A worked search: minimum optical phonon frequency across crystals of space group P3m1

The task is to find a crystal with a minimum optical phonon frequency of 75 cm⁻¹ among 10 crystals of space group P3m1. A result within 2 cm⁻¹ counts. We run PBE in VASP, one candidate at a time. Each candidate's mean nearest-neighbour distance is known from earlier calculations. The table lists them.

| candidate | mean nearest-neighbour distance (Å) |
|---|---|
| SiC2 | 1.70 |
| MgSnO2 | 2.08 |
| AlGa2As3 | 2.48 |
| Mg2PCl | 2.51 |
| In2AsN | 2.32 |
| AlGa2Sb3 | 2.69 |
| HgCdTe2 | 2.87 |
| AlGa2P3 | 2.38 |
| ZnCd2Te2Se | 2.67 |
| Al4SbAs2P | 2.48 |

Among crystals of space group P3m1, a larger mean nearest-neighbour distance mostly goes with a lower minimum optical phonon frequency. This guides our choice.

We start with AlGa2Sb3. The result is 41 cm⁻¹. Since the value is too low, a crystal with a smaller mean nearest-neighbour distance is chosen next. This is Mg2PCl, with 2.51 Å, and it gives 75 cm⁻¹. We have found the crystal we were looking for. The search is over.